Finding the biaxial strain in the (0001) plane that gives LiNbS3 (R3c) a set mean nearest-neighbour distance

At which biaxial strain in the (0001) plane would the mean nearest-neighbour distance of LiNbS3 (R3c) come to 2.339 Å, within 0.001 Å? We answered this with r2SCAN runs in VASP. Only the settings -4.5, -3, -1.5 and 0 % were accessible to the calculations.

The search began at 0 %, with a result of 2.347 Å.

So far the value had been too high. As stretching a crystal usually moves its atoms apart, the search continued at -3 %, where the result was 2.330 Å.

Following a straight line through the previous two runs to about -1.4 %, we ran at the nearest setting, -1.5 %, and obtained 2.339 Å.

This was within the tolerance, and the search ended after three runs.